This page records a search among 9 crystals that contain selenium for a minimum direct gap of 0.33 eV (tolerance 0.04 eV). Each candidate was calculated individually with PBE as implemented in VASP. The geometries were taken from an earlier relaxation performed with LDA.

The table below lists the mean atomic mass of each candidate, which is already known.

```
candidate           mean atomic mass (u)
MgZn3Hg2Se6 (P31m)                    91
MgZn3Cd2Se6 (P31m)                    77
MgSnSeS (R3m)                         64
MgZn3Sn2Se6 (P31m)                    78
Ge2SnTe2Se (P3m1)                    100
Zr3HfSe8 (P-4m2)                      90
SiSe2 (I-42d)                         62
Mg3Cd5Te6Se2 (R3m)                    97
Cd4PbSeS4 (I-4m2)                     86
```

Earlier results for crystals that contain selenium show that those with a higher mean atomic mass mostly have a smaller minimum direct gap. This tendency guides the choice of the next candidate.

The value obtained for MgZn3Cd2Se6, the starting candidate, is 1.25 eV. As the result exceeds the target, the search moves to a higher mean atomic mass. The next candidate, Mg3Cd5Te6Se2 (97 u), yields 0.73 eV. The next candidate is Ge2SnTe2Se, selected for its higher mean atomic mass of 100 u, since the previous value was too high. Its result is 0.30 eV. This is the crystal that was looked for, and the search concludes after three runs.